To identify which of 11 films with (001) faces reaches an ionisation energy of 5.980 eV within 0.080 eV, the ionisation energy is calculated candidate by candidate with PBE as implemented in CP2K 2026.2. The crystal structures had previously been relaxed with PBEsol. For each candidate, the band gap obtained in earlier calculations is given in the table below.

```
candidate          crystal structure                     film  band gap (eV)
AlGaO3(001)                     C2/m                    5.6 Å          2.145
PbI2(001)                     rutile                    9.5 Å          2.175
TiSiO4(001)                     P2/c                    4.5 Å          1.440
SnS2(001)                      Fd-3m                   10.4 Å          0.893
NbNO(001)                     P2_1/c                   10.2 Å          1.603
Zr5Si5Se4O16(001)                  –  13 Å, Se at the surface          0.430
TaAlO4(001)                     C2/m                   12.3 Å          3.969
LiScTe4(001)                  P2_1/c                   13.9 Å          0.538
PdSeS(001)                    P2_1/c                    5.8 Å          0.572
LaTaO4(001)                   P2_1/c                    3.8 Å          4.219
GaCl2(001)                      Pnna                    9.5 Å          3.803
```

The choice of candidates was guided by earlier results for films with (001) faces, according to which those with a larger band gap mostly show a higher ionisation energy.

Calculation of NbNO(001) as the first candidate yields 6.804 eV.

The result lies above the target. Accordingly, Zr5Si5Se4O16(001), whose band gap of 0.430 eV is smaller, is calculated next and gives 4.623 eV.

A linear estimate from the two most recent results suggests a band gap of roughly 1.160 eV. The closest candidate left is SnS2(001), at 0.893 eV, which yields 6.028 eV.

This crystal is therefore the one that was sought, and the search was concluded after three runs.